The question is at which share of Ga replaced by In the mean nearest-neighbour distance of GaSe (single layer) reaches 2.590 Å, within 0.010 Å, and PET-OMAD-S calculations in UPET 0.3.1 are used to find it. Runs are only possible at 0, 33.3, 66.7, 83.3 and 100 %, so the answer has to come from one of those settings.

A first calculation at 66.7 % comes out at 2.537 Å.

That is too low, and since a single run does not show which way to go, a second run was made at 83.3 %, giving 2.593 Å. That meets the target within the tolerance, so we can stop here.